At what biaxial strain in the (10-10) plane does the volume per atom of CoPtO2 (R-3m) reach 10.615 Å³, to within 0.030 Å³? We answer this with calculations using r2SCAN+SOC in the unnamed code. The calculations can be carried out only at the following settings: -1.5, 0, +1.5 and +3 %.

We begin at 0 % and obtain 10.232 Å³. Our value is too low at this stage. Since stretching a crystal usually gives it more volume, the next setting to try is +1.5 %, and it gives 10.421 Å³.

A linear estimate from the last two runs puts the target at roughly +3.0 %. The nearest setting we can use is +3 %, and there the result is 10.617 Å³. This meets the target of 10.615 Å³ within the tolerance, and the search ends after three runs.